Our goal is an electron affinity of 2.19 eV, within 0.09 eV, among 17 films with (11-20) faces. We run PBE in VASP on one candidate at a time. We did not relax the structures with the same method. They had already been relaxed with PBEsol.

We start from the band gap of each candidate, which earlier calculations provide. The table shows the values.

| candidate | crystal structure | film | band gap (eV) |
|---|---|---|---|
| CrCdTeS(11-20) | P3m1 | 7.6 Å | 0.251 |
| Al2PN(11-20) | R3m | 10.3 Å | 0.805 |
| TlBiS2(11-20) | R-3m | 4.1 Å | 1.894 |
| MgGeN2(11-20) | R-3m | 5.9 Å | 0.836 |
| Sn5Se4S(11-20) | R-3m | 8.4 Å | 0.702 |
| Cd5TeSeS3(11-20) | R3m | 4.2 Å | 2.052 |
| Cd2PCl(11-20) | – | 9 Å, P at the surface | 0.952 |
| GeSnTeS(11-20) | R3m | 6.2 Å | 0.375 |
| GeSnTeSe(11-20) | R3m | 4.2 Å | 0.795 |
| MgO2(11-20) | R-3m | 7.9 Å | 2.265 |
| ZnTe(11-20) | wurtzite | 6.4 Å | 1.959 |
| GePb4Te4Se(11-20) | R3m | 6.6 Å | 0.503 |
| AlTlSeS(11-20) | R3m | 3.7 Å | 1.798 |
| SiGeSn2(11-20) | R3m | 6.4 Å, H-capped | 1.173 |
| Si3Ge(11-20) | P3m1 | 7.7 Å, H-capped | 1.679 |
| GaInSb2(11-20) | R3m | 4.5 Å | 1.021 |
| Ca2IN(11-20) | R-3m | 7.5 Å | 1.344 |

For films with (11-20) faces, earlier results suggest that the band gap and the electron affinity move in opposite directions: a larger band gap mostly means a smaller electron affinity. The choice of candidate follows this rule.

Our first candidate, SiGeSn2(11-20), gives an electron affinity of 3.47 eV. Since the result is too high, the next candidate should have a larger band gap. We take MgO2(11-20) (2.265 eV) and get 2.22 eV. That matches the target within the tolerance, and the search ends with this crystal.